The target was a formation energy of -3.3145 eV/atom, within 0.1000 eV/atom, and the candidates were 9 crystals that contain lanthanum. I calculated them one at a time with MACE-MPA-0 in MACE. Earlier calculations had given the mean nearest-neighbour distance for every candidate, listed below.

```
candidate           mean nearest-neighbour distance (Å)
La2CdS4 (spinel)                                  2.718
KLaZrHfO6 (F-43m)                                 2.237
La3InC (Pm-3m)                                    2.802
LaYAu2O4 (P-6m2)                                  2.115
LaIr3B2 (P6/mmm)                                  2.378
LaScAlGaO6 (R3)                                   2.000
LaYTaNbO8 (C2)                                    1.990
LaMg2Ge2 (P-3m1)                                  2.849
NaLiLa2Sn4O12 (Pm)                                2.128
```

I relied on a trend seen in earlier results for crystals that contain lanthanum: a larger mean nearest-neighbour distance mostly came with a higher formation energy.

The first candidate was LaMg2Ge2, and its formation energy came out as -0.5083 eV/atom.

Since the value was too high, I went for LaScAlGaO6, with a smaller mean nearest-neighbour distance of 2.000 Å. It came out at -3.0762 eV/atom.

The result was above the target, so the next candidate needed a smaller mean nearest-neighbour distance. I chose LaYTaNbO8 (1.990 Å), which gave -3.3446 eV/atom.

That was within the tolerance of the target, so this crystal was the one I was looking for.